**Which of the crystals of four elements comes closest to a target volume per atom**

Here the task is to pick, out of 13 crystals of four elements, one whose volume per atom is 30.551 Å³, within 0.700 Å³. Each candidate is run separately with MACE-MPA-0 in MACE 0.3.16. The mean atomic mass is already known for every candidate, as listed below.

| candidate | structure | mean atomic mass (u) |
|---|---|---|
| SmFeNiSn2 | I-4m2 | 100.5 |
| NaLiCu2Se2 | Immm | 52.5 |
| Zn2Pb2SeS3 | P3m1 | 90.0 |
| MgZnCd2Se4 | Pm | 78.8 |
| Li4VSbO6 | C2 | 24.7 |
| Mg2ZnCdO4 | I4/mmm | 36.3 |
| Zr2Hf2GeO10 | R-3m | 51.5 |
| CaZrSO2 | P4/mmm | 39.1 |
| Ba2LaTaO6 | Amm2 | 69.1 |
| HfSiN2O | Cm | 50.1 |
| SrSc2TiO6 | P4/mmm | 32.1 |
| Na2La2SeO3 | Imm2 | 56.3 |
| GaIn3Te2Se2 | F222 | 103.4 |

For crystals of four elements, earlier results suggest that a higher mean atomic mass usually comes with a larger volume per atom, so the choice follows that trend. I began with Zr2Hf2GeO10 and got a volume per atom of 10.797 Å³. Since the result is below the target, I picked GaIn3Te2Se2, with a higher mean atomic mass of 103.4 u, and got 30.519 Å³. It falls within the tolerance, so the crystal has been found.